Calculations with PBEsol in VASP 6.6.1 are used to find which of 12 crystals of space group Im-3m reaches a mean nearest-neighbour distance of 2.61 Å, within 0.04 Å. We go through the candidates one by one.

The mean atomic mass of every candidate is known beforehand and is shown below.

```
candidate	mean atomic mass (u)
CsRb3Pb4Br12	108.8
Mg4Ag3Au	77.2
Fe7Co	56.2
La3YFe4O12	46.1
Ba4ZrHf3O12	68.4
In4Ni3Ag	92.9
Cs4SnPb3Cl12	84.9
ScAl4Ni3	41.1
Cs4SnPb3Br12	111.5
Cs4SnPb3I12	139.7
Al4Rh3Ir	76.1
MnAl4	32.6
```

We can make use of earlier results for crystals of space group Im-3m. In those, the mean atomic mass and the mean nearest-neighbour distance mostly rise together, so a higher mean atomic mass points to a larger mean nearest-neighbour distance.

1. The first candidate is Cs4SnPb3Br12, which gives 3.15 Å.
2. That is too high, so next we pick a crystal with a lower mean atomic mass: Ba4ZrHf3O12, at 68.4 u. It gives 2.25 Å.
3. The last two results define a straight line. It reaches the target at a mean atomic mass of roughly 85.6 u, so we take Cs4SnPb3Cl12, with 84.9 u. The result is 3.02 Å.
4. A linear estimate from the last two results points to a mean atomic mass of about 76.1 u. Among the remaining crystals, Al4Rh3Ir is closest at 76.1 u, and it yields 2.58 Å.

This is within the tolerance of the target, so this crystal is the one we were looking for.